Calculations at the rigid-ion Morse level with LAMMPS were used to find the pressure for which the density of GeO2 (rutile) equals 6.34 g/cm³ to within 0.02 g/cm³. The available settings are restricted to 0, 4, 8, 12 and 16 GPa.

The first calculation, performed at 0 GPa, yielded 6.16 g/cm³. The value obtained so far was too low. Since pressure raises the density, the search moved to 8 GPa, which gave 6.33 g/cm³. With this value, the target is reproduced within the tolerance, and the search was terminated.